### A search over crystals that contain rubidium for a target band gap

Among 13 crystals that contain rubidium, which one has a band gap close to 2.049 eV? We accept anything within 0.200 eV. Each run is a WC calculation in GPAW. All structures had already been relaxed with PBEsol. The values here were calculated on those structures.

Before any run, we have the mean atomic mass of each candidate. It is listed below.

| candidate | structure | mean atomic mass (u) |
|---|---|---|
| Rb2HgBiF6 | Fm-3m | 69.45 |
| Rb3Lu2P3 | R-3m | 87.41 |
| RbFeBr4 | P4/mmm | 76.82 |
| RbAu3IBrCl2 | P4/mmm | 119.26 |
| Rb3Y2P3 | R-3m | 65.89 |
| Rb2Al2Sb2O7 | P-3m1 | 44.65 |
| RbCdF3 | cubic perovskite | 50.97 |
| RbSn2PCl6 | P4/mmm | 56.66 |
| Cs3RbIBrCl2 | P4/mmm | 95.24 |
| RbKS3 | Cmc2_1 | 44.15 |
| RbYO2 | R-3m | 51.59 |
| RbZnF3 | cubic perovskite | 41.57 |
| RbMgF3 | cubic perovskite | 33.35 |

We can lean on earlier results for crystals that contain rubidium. In those, the band gap is mostly smaller where the mean atomic mass is higher. So we pick candidates with that in mind.

The search begins with Rb3Lu2P3. Its band gap is 0.000 eV. We fell short. So we pick Rb3Y2P3, which has a lower mean atomic mass of 65.89 u. The result is 0.000 eV. The result is too low, so the next mean atomic mass should be lower. RbKS3 has 44.15 u. It gives 1.275 eV. Too low. We move to RbMgF3, whose mean atomic mass is lower at 33.35 u. That gives 7.166 eV. Draw a straight line through the last two results. It puts the target at a mean atomic mass of about 42.73 u. Of the crystals left, RbZnF3 comes nearest, at 41.57 u. It gives 3.680 eV. Start with the rule that guided the search. Combined with our results, it says the mean atomic mass should lie between 41.57 u and 44.15 u. Then compare that with the candidates still untried. There is no overlap. The nearest we came was 1.275 eV, for RbKS3. So we stop here without finding the crystal we wanted.